# Selecting from films that contain germanium by work function

The aim is to find, among 13 films that contain germanium, a crystal whose work function is 3.59 eV to within 0.05 eV. Candidates are calculated one after another using r2SCAN in the unnamed code. For each candidate, the mean nearest-neighbour distance has already been calculated. These values are as follows.

```
candidate            crystal structure                     film  mean nearest-neighbour distance (Å)
ScZrGa2Ge2(010)                   Amm2                    7.7 Å                                 2.73
ZrFe6Ge4(0001)                    R-3m                    6.6 Å                                 2.58
NbGe2(11-20)                    P6_222                    8.2 Å                                 2.63
Sc5GeTe4(100)                     I4/m                    9.1 Å                                 2.75
CaSiGe(11-20)                      R3m                   11.8 Å                                 2.61
Ta18Al19Ge2(10-11)                   –  13 Å, Ge at the surface                                 2.63
Ta2NbSi2Ge4(001)                  C222                   20.0 Å                                 2.61
Sr5Al3Cu2Ge5(11-20)                  –  11 Å, Cu at the surface                                 2.65
Ni3Ge(311)                  Cu3Au type                    5.3 Å                                 2.37
YNi2Ge2(100)                    I4/mmm                    8.1 Å                                 2.43
W3Si3Ge2Sn(110)                      –  14 Å, Sn at the surface                                 2.59
Rh2SiGe(010)                    Pmc2_1                    6.4 Å                                 2.31
MoSiGe(110)                       I4mm                    6.9 Å                                 2.56
```

The selection is guided by a trend seen in earlier results for films that contain germanium: those with a larger mean nearest-neighbour distance tend to have a smaller work function. The first result, for MoSiGe(110), is 4.19 eV. The value lies above the target. Moving to a larger mean nearest-neighbour distance, the next choice is ScZrGa2Ge2(010) (mean nearest-neighbour distance: 2.73 Å), with the result 4.11 eV. The last value being too high, Sc5GeTe4(100) follows, with a larger mean nearest-neighbour distance of 2.75 Å. It returns 3.26 eV. The search is concluded without success. On the evidence so far, and following the rule that directed the search, a mean nearest-neighbour distance between 2.73 Å and 2.75 Å would be required. No candidate yet untried lies in that interval. The result nearest to it was 3.26 eV, obtained for Sc5GeTe4(100).